Selecting from crystals that contain silicon by band gap

Using vdW-DF-C09 in SIESTA 5.4.2, candidates from 11 crystals that contain silicon are calculated one after another to find a band gap of 0.200 eV, within 0.050 eV. Listed below is the volume per atom of every candidate, as obtained in earlier calculations.

| candidate | volume per atom (Å³) |
|---|---|
| Pt2Si (I4/mmm) | 15.585 |
| SiC (zinc blende) | 10.578 |
| NiPd3Ir2Si3 (Pm) | 13.557 |
| ZrHfSi2 (P4/mmm) | 19.033 |
| SiGe3 (R3m) | 22.821 |
| HfWSi (Ima2) | 16.152 |
| CoNiRuSi6 (P3m1) | 13.682 |
| SiGePb2O8 (C2/m) | 11.510 |
| SiSn (zinc blende) | 27.637 |
| Zr2SiGeO8 (C2/m) | 10.840 |
| Si3SnO8 (C2/m) | 9.005 |

For crystals that contain silicon, earlier results point to a link: a larger volume per atom usually comes with a smaller band gap. The search uses this as a guide. For Si3SnO8, the first candidate, the band gap comes out as 2.815 eV. The value lies above the target, so the search turns to a larger volume per atom and takes SiGe3, at 22.821 Å³. This gives 0.220 eV. Thus the crystal being looked for is found after two runs.